Which of the crystals that contain lead came closest to the wanted shear modulus

In this example we had 11 crystals that contain lead and wanted to find one with a shear modulus of 22.7 GPa, within 3.0 GPa. We calculated the shear modulus with PET-MAD-S 1.6 in UPET 0.3.1, one candidate at a time. We began by looking up the mean nearest-neighbour distance of each candidate, which earlier calculations had already provided. These values are collected here.

```
candidate          structure  mean nearest-neighbour distance (Å)
Ca3PbF8               P4/mmm                                 2.39
Y3Ag3Si2Pb               P-6                                 2.83
Cd5Pb3Te8                 Cm                                 2.88
SiGe4Sn2Pb                Pm                                 2.56
SiSnPb                    Cm                                 2.69
CaPb3Se2S2            P4/mmm                                 3.01
TlPbI3                  Pnma                                 3.26
Sn3PbF8                Pm-3m                                 2.52
PbTiO3      cubic perovskite                                 2.13
SiGePb2O8               C2/m                                 1.88
SiGe2Pb                P-4m2                                 2.52
```

We used a trend seen in earlier results for crystals that contain lead: those with a larger mean nearest-neighbour distance mostly had a lower shear modulus. This guided which candidate we picked.

We began with SiGe2Pb and obtained a shear modulus of 28.3 GPa.

Since the value was too high, the next candidate needed a larger mean nearest-neighbour distance. We took SiGe4Sn2Pb (2.56 Å), which gave 29.0 GPa.

The result for SiGe4Sn2Pb moved away from the target, against the rule of thumb. So the mean nearest-neighbour distance was not all that mattered. We continued the search. We were above the target. Following the rule of thumb, we tried SiSnPb, whose mean nearest-neighbour distance of 2.69 Å is larger. The result was 21.6 GPa.

This was the crystal we had been looking for, so the search stopped here.